The aim is to identify the thickness of a film with (10-10) faces for which the minimum direct gap of AlP (wurtzite) equals 2.685 eV to within 0.003 eV. This is addressed by calculations with the unnamed plane-wave code at the HSE06 level. All calculations were performed on structures previously relaxed with r2SCAN. The set of settings for which runs are possible is limited to 6.7, 10, 13.4 and 16.7 Å.

The search is started at 10 Å, which yields 2.723 eV. With the value too high and the direction of change not yet known, a second setting, 13.4 Å, is tried. This gives 2.692 eV.

Since the last step was in the right direction but insufficient, the setting is moved on to 16.7 Å, giving 2.684 eV. The target value, 2.685 eV, is thus reached within the tolerance, and the search was stopped.